Problem: at which pressure does the density of BaLiAs (P-6m2) reach 4.639 g/cm³, to within 0.008 g/cm³? We answer this with r2SCAN calculations in VASP 6.6.1. Keep in mind that calculations are available only at 0, 0.5, 1 and 1.5 GPa, so the answer has to be one of these settings.

Starting at 0 GPa, we find 4.471 g/cm³. So far the result is too low. Recall that pressure raises the density. Following that, we try 1 GPa next and obtain 4.586 g/cm³. A straight line through the last two runs reaches the target at about 1.46 GPa. The nearest available setting is 1.5 GPa, which gives 4.641 g/cm³. The result lies within the tolerance, and we are done.